The question is which of 13 crystals that contain gallium reaches a minimum direct gap of 1.80 eV within 0.07 eV. Each candidate gets its own PBE+D3(BJ) calculation in CP2K.

From earlier calculations I already have the volume per atom for every candidate, listed below.

| candidate | volume per atom (Å³) |
|---|---|
| GaBP2 (P-4m2) | 15.438 |
| GaInSe2 (P-6m2) | 27.004 |
| GaAs (wurtzite) | 23.143 |
| GaAlP2 (R3m) | 20.305 |
| GaP (zinc blende) | 20.306 |
| Al2GaIn2As5 (R3m) | 25.135 |
| GaInCdO4 (R3m) | 13.204 |
| GaB4P5 (Cm) | 12.928 |
| SrGaSnH (P3m1) | 21.755 |
| GaCuTeS (I2_12_12_1) | 22.721 |
| GaInS2 (R3m) | 23.764 |
| Al2GaInN4 (I-42m) | 11.915 |
| GaAlSb2 (P3m1) | 29.197 |

Among crystals that contain gallium, a larger volume per atom has mostly gone with a smaller minimum direct gap in earlier results, so I let that guide which candidate to try. The first candidate is GaInS2, and its minimum direct gap comes out as 0.91 eV. Too low, so I move to a smaller volume per atom and pick GaBP2 (15.438 Å³). The result is 0.68 eV. GaBP2 did not behave as the rule of thumb predicts and moved the value away from the target. I conclude that the volume per atom is not everything and continue. To bring the value up I go to a smaller volume per atom: Al2GaInN4 at 11.915 Å³ gives 1.86 eV. I stopped here, since this crystal fits the target of 1.80 eV.